Our target is a change in volume per atom of -2.28 %, within 0.10 %, among 10 oxygen-doped crystals that contain chlorine. The change in volume per atom is calculated one crystal at a time with PBE in VASP 6.6.1. We start from known values. Earlier calculations give the following distances to the site's neighbours:

```
candidate	crystal structure	defect	mean distance to neighbours (Å)
BaMgCl2F2	Cm	O-doped, cell of 24 atoms	2.0318
Na3Ag2Cl5	R-3m	O-doped, cell of 30 atoms	2.5920
Cu3TeS3Cl	R3m	O-doped, +0.8% biaxial strain in the (0001) plane, cell of 32 atoms	1.9826
Ti2NCl	P-6m2	O-doped, cell of 36 atoms	2.2090
Li4Br3Cl	Pm-3m	O-doped, cell of 32 atoms	1.9731
Na2HCl	C2/m	O-doped, +0.5% biaxial strain in the (10-10) plane, cell of 36 atoms	2.5179
CsCl	CsCl type	O-doped, cell of 32 atoms	3.5450
Sr2NCl	R-3m	O-doped, cell of 28 atoms	2.6612
Li6ClF5	P2/m	O-doped, cell of 24 atoms	1.9799
Sn2SbCl	R-3m	O-doped, cell of 28 atoms	2.9410
```

For oxygen-doped crystals that contain chlorine, earlier results suggest a simple rule: a larger distance to the site's neighbours mostly means a larger change in volume per atom. We follow it here. Starting with O-doped Sr2NCl, we get -1.21 %. Above the target, so we choose O-doped Ti2NCl, whose distance to the site's neighbours of 2.2090 Å is smaller, and obtain 0.03 %. For O-doped Ti2NCl, the value went the wrong way despite the rule of thumb. Clearly the distance to the site's neighbours does not decide everything, and the search continues. Since the result is above the target, we pick O-doped Li4Br3Cl, with a smaller distance to the site's neighbours of 1.9731 Å. Result: -4.27 %. Drawing a straight line through the two latest results, we expect the target near a distance to the site's neighbours of 2.0823 Å. We take O-doped BaMgCl2F2 (2.0318 Å) and get -0.19 %. That is too high, so next we take a crystal with a smaller distance to the site's neighbours: O-doped Li6ClF5, whose distance to the site's neighbours is 1.9799 Å. It gives -2.36 %. Close enough to -2.28 %. This crystal is the one we were after.